The question here is at which biaxial strain in the (010) plane the band gap of AlGaO3 (Cm) comes within 0.020 eV of 3.354 eV. I answered it with PBE calculations in VASP 6.6.1. Only the settings -3, -2, -1 and 0 % are open to calculation here.

I started at 0 %, which gives 2.994 eV. At the extreme setting used first, the result was too low. I therefore turned to the remaining side and ran -1 %, which gives 3.121 eV. A straight line through the last two runs reaches the target at about -2.8 %. The nearest setting available is -3 %, which gives 3.342 eV. That result lies close enough to the target of 3.354 eV, and the search stops after three runs.

The following table repeats each run described above, in the sequence in which it was made.

\begin{tabular}{lr}
\hline
strain (\%) & band gap (eV) \\
\hline
0 & 2.994 \\
-1 & 3.121 \\
-3 & 3.342 \\
\hline
\end{tabular}